**Finding the biaxial strain in the (0001) plane that gives Zn5Hg2TeS6 (R3m) a chosen mean nearest-neighbour distance**

What biaxial strain in the (0001) plane brings the mean nearest-neighbour distance of Zn5Hg2TeS6 (R3m) to 2.4129 Å? We accept anything within 0.0009 Å and find it with Stillinger-Weber calculations in LAMMPS 22 Jul 2025. The list of possible settings is short: -2, -1, 0, +1 and +2 %. Nothing outside that list can be run.

The first run is at 0 %, and it gives 2.4026 Å. Here the physics tells us where to go: stretching a crystal usually moves its atoms apart. Our value is too low, so we step to +1 % and get 2.4075 Å. Putting a straight line through the last two results puts the target at roughly +2.1 %. The closest setting is +2 %, and there we get 2.4131 Å. That is within the tolerance of the target, so the search ends here.